### Young's modulus of LiBr (rock salt) as a function of share of Li replaced by K

We search for the share of Li replaced by K that brings the Young's modulus of LiBr (rock salt) to 27 GPa within 2 GPa, using PBEsol in VASP. We can run calculations only at 0, 25, 75 and 100 %.

The search begins at 25 %, which gives 33 GPa. That is too high, and one run does not show which way to go, so the second run uses 75 %. It gives 23 GPa. The search ends without a match. Settings 25 % and 75 % are neighbours and bracket the target of 27 GPa, yet both results fall outside the tolerance. Setting 75 % comes closest with 23 GPa. Linear interpolation between the two places the target at about 55 %.